Among 12 crystals of space group P4/nmm, one is sought whose transverse speed of sound equals 1.3 km/s to within 0.1 km/s. Candidates are calculated in turn with PET-OMAD-S, using UPET. The candidates, together with their known mean atomic mass, are as follows:

| candidate | mean atomic mass (u) |
|---|---|
| TaNb | 136.93 |
| RbMgBi | 106.25 |
| BaICl | 99.89 |
| CaZnAsF | 49.84 |
| CsMgBi | 122.06 |
| KMgBi | 90.79 |
| CrWO6 | 41.48 |
| HfAu | 187.73 |
| NaLiS | 20.66 |
| NaMgBi | 85.42 |
| SrMgSi | 46.67 |
| TaMo | 138.45 |

Earlier results for crystals of space group P4/nmm show that those with a higher mean atomic mass mostly have a lower transverse speed of sound. This guides the choice of candidates.

For BaICl, the first candidate, the calculation yields 1.6 km/s. A higher mean atomic mass is called for, as the last value was too high. For CsMgBi, with a mean atomic mass of 122.06 u, the calculation gives 1.4 km/s. This crystal is the one sought, and the search concludes after two runs.